Using PBEsol in VASP, the mean nearest-neighbour distance is calculated for one candidate after another, in order to find which of 16 crystals of space group I4/mmm reaches 2.12 Å within 0.03 Å.

Already known for all candidates is the mean atomic mass, listed in the table below.

| candidate | mean atomic mass (u) |
|---|---|
| Li2MgNb2O7 | 28.0 |
| K3W2Br10O | 81.3 |
| Zn2Cu3S5 | 48.2 |
| Co3Ni | 58.9 |
| NbMo2 | 94.9 |
| Co | 58.9 |
| Fe2Co6NiSi3 | 50.7 |
| MgZn2CdO4 | 41.4 |
| BaMnGe2 | 84.4 |
| Gd2CuO4 | 63.1 |
| Zr3Hf2S10 | 63.4 |
| Mn3Cd2O5 | 47.0 |
| Zr2N2O | 45.3 |
| NaZn2Ge2 | 59.8 |
| Sc2BC2 | 24.9 |
| Ti3Cu2 | 54.1 |

Since earlier results for crystals of space group I4/mmm show that a higher mean atomic mass mostly accompanies a larger mean nearest-neighbour distance, this relation serves as a guide in choosing among the candidates.

The search begins with Li2MgNb2O7. Its mean nearest-neighbour distance is calculated to be 2.01 Å. The value is too low. Taking MgZn2CdO4 next, whose mean atomic mass is 41.4 u and thus higher, gives 2.13 Å. This crystal is therefore the one sought, and the search ends.